Calculations with PBE0 in PySCF 2.15.1 are used to identify the pressure that brings the minimum direct gap of Si6GeSn (P-42m) to 1.396 eV, within 0.007 eV. Prior to these calculations, the structures were relaxed with PBEsol. The set of permitted settings comprises 0, 1.5, 3 and 6 GPa and nothing beyond these.

At 0 GPa, the first run produces a value of 1.441 eV. A result above the target at the outermost setting leaves only one direction open for the search. The calculation proceeds to 1.5 GPa, which gives 1.398 eV. With this result the target of 1.396 eV is met within the tolerance, and the search is complete.